Exercise: at which biaxial strain in the (10-10) plane does the band gap of ZnHgS2 (P3m1) reach 0.423 eV, within 0.005 eV? We answer this with PW91 calculations in FLEUR MaX-R8.1. The geometries used here come from an earlier relaxation with PBEsol. Consider only -1, -0.5, 0, +0.5 and +1 %, since runs at any other setting are not possible here.

The run at 0 % returns 0.460 eV.

Too high. To learn which way to move, a second run follows at -1 %, giving 0.474 eV.

Wrong direction. We try +0.5 % instead, which gives 0.421 eV.

Since this agrees with the target 0.423 eV within the tolerance, the search stops here.

The exact value 0.423 eV corresponds, by interpolation between runs, to about +0.474 %.